## Finding the biaxial strain in the (001) plane that gives Ba2HfTiO6 (P4/mmm) a chosen maximum zone-centre phonon frequency without LO shift

At which biaxial strain in the (001) plane does the maximum zone-centre phonon frequency without LO shift of Ba2HfTiO6 (P4/mmm) reach 696.3 cm⁻¹, within 2.0 cm⁻¹? Calculations with r2SCAN in the unnamed code answer this. Calculations are available only at the following settings: -1.5, -0.75, 0, +0.75 and +1.5 %.

The first run, at 0 %, gives 706.7 cm⁻¹. This is too high, and a single run does not show which way to go. So a second run is made at −1.5 %. It gives 682.9 cm⁻¹. A straight line through the last two runs reaches the target at about −0.66 %. The nearest available setting is −0.75 %, which gives 695.0 cm⁻¹. That is close enough to 696.3 cm⁻¹, and the search stops after three runs.

All the runs discussed so far appear in the table below, listed in the order they were done.

```
strain (%)  max. phonon at Γ, no LO shift (cm⁻¹)
0                                          706.7
−1.5                                       682.9
−0.75                                      695.0
```